## Progress report: searching crystals of space group P6_3/mmc for a chosen minimum direct gap

Which of the 10 crystals of space group P6_3/mmc reaches a minimum direct gap of 2.09 eV, within 0.10 eV? We answer this by calculating candidates one at a time with GLLB-SC in GPAW 26.7.0. Before these calculations, the structures had already been relaxed with rev-vdW-DF2.

Below is the mean atomic mass of each candidate, which is available before any of the new calculations.

<table>
<tr><th>candidate</th><th>mean atomic mass (u)</th></tr>
<tr><td>MoTe2</td><td>117.05</td></tr>
<tr><td>GaN</td><td>41.87</td></tr>
<tr><td>MoS2</td><td>53.36</td></tr>
<tr><td>SiC</td><td>20.05</td></tr>
<tr><td>GeC</td><td>42.32</td></tr>
<tr><td>MoSe2</td><td>84.63</td></tr>
<tr><td>BN</td><td>12.41</td></tr>
<tr><td>WO2</td><td>71.95</td></tr>
<tr><td>AlN</td><td>20.49</td></tr>
<tr><td>WSe2</td><td>113.93</td></tr>
</table>

Among crystals of space group P6_3/mmc, a higher mean atomic mass has mostly gone together with a smaller minimum direct gap in earlier results. That trend helps decide which candidate to try next.

The first candidate is SiC, and its minimum direct gap comes out as 2.27 eV. The target lies lower, so we went to a crystal with a higher mean atomic mass: AlN, at 20.49 u, which gives 4.57 eV. Here the rule of thumb fails. AlN moves away from the target, so more than the mean atomic mass matters. Since the value is too high, we picked MoSe2, which has a higher mean atomic mass of 84.63 u. The result is 1.80 eV. A straight line through the last two results puts the target at a mean atomic mass of about 77.91 u. Of the remaining candidates, WO2 (71.95 u) comes nearest, and it gives 1.98 eV. From a linear estimate through the last two points, the target corresponds to a mean atomic mass near 64.20 u. The closest candidate left is MoS2, at 53.36 u, which yields 2.03 eV. This crystal meets the target within the tolerance, so no further candidates were needed after five runs.